# Searching films that contain zinc for a given minimum direct gap

The aim is to find, among 9 films that contain zinc, one with a minimum direct gap of 1.560 eV, within 0.050 eV. Candidates are calculated one by one with PW91 in SIESTA 5.4.2.

Known values of the mean nearest-neighbour distance, from earlier calculations:

```
candidate           crystal structure                     film  mean nearest-neighbour distance (Å)
MgZnSe2(11-20)                      –   8 Å, Se at the surface                               2.4832
ZnCdTe2(11-20)                    R3m                    4.5 Å                               2.6865
MgZnO2(11-20)                    R-3m                    9.0 Å                               2.0607
Mg2Zn2TeSe3(11-20)                  –   8 Å, Te at the surface                               2.5032
ZnS(10-10)                          –   10 Å, S at the surface                               2.3023
ZnS2(001)                        Pa-3                   12.0 Å                               2.2397
MgZnTe2(100)                   Pmn2_1                    8.9 Å                               2.6886
Zn3TeS2(10-10)                      –  10 Å, Te at the surface                               2.3819
Mg2ZnO3(001)                     Immm                    9.1 Å                               2.0605
```

Earlier results for films that contain zinc suggest that a larger mean nearest-neighbour distance usually comes with a larger minimum direct gap. The search uses this.

1. For MgZnSe2(11-20), the first candidate, the minimum direct gap comes out as 2.324 eV.
2. The last result is too high. A smaller mean nearest-neighbour distance points to MgZnO2(11-20) (2.0607 Å), which gives 1.121 eV.
3. A straight line through the last two results puts the target at a mean nearest-neighbour distance of about 2.2149 Å. ZnS2(001) comes nearest among those left, at 2.2397 Å, and gives 1.865 eV.

The search stops here. Judging by the results and the rule that guided the search, a crystal with 1.560 eV should have a mean nearest-neighbour distance from 2.0607 Å to 2.2397 Å. No candidate still untried has a mean nearest-neighbour distance in that window. The closest was ZnS2(001), with 1.865 eV.